A search over the biaxial strain in the (100) plane for a target density in GaInTe2 (I222)

For GaInTe2 (I222), the task is to find the biaxial strain in the (100) plane at which the density comes to 5.76 g/cm³, give or take 0.01 g/cm³. The runs were done with PBE in VASP 6.6.1. Keep in mind that we can only run the calculations at -1, 0, +1 and +2 %, so the answer has to be one of those settings.

At 0 %, the starting point, the result is 5.85 g/cm³.

The current result is too high, and stretching a crystal usually lowers its density. Putting those two together, the next setting to try was +1 %. It gave 5.76 g/cm³.

This is close enough to the target of 5.76 g/cm³, and the search ends after two runs.